Using MACE-MPA-0 in MACE 0.3.16, we vary the pressure for NbWSi3Ge (Cm) until its lattice parameter a comes to 8.6301 Å, within 0.0040 Å. Runs are possible only at the following settings: 0, 2, 4 and 8 GPa.

The first run, at 0 GPa, gives 8.7131 Å. The value so far is too high. Since pressure usually shortens the lattice parameters, the next run uses 4 GPa, which gives 8.6674 Å.

A straight line through the last two runs reaches the target at about 7.3 GPa. The nearest available setting is 8 GPa, which gives 8.6276 Å. This is within the tolerance, so the search ends here.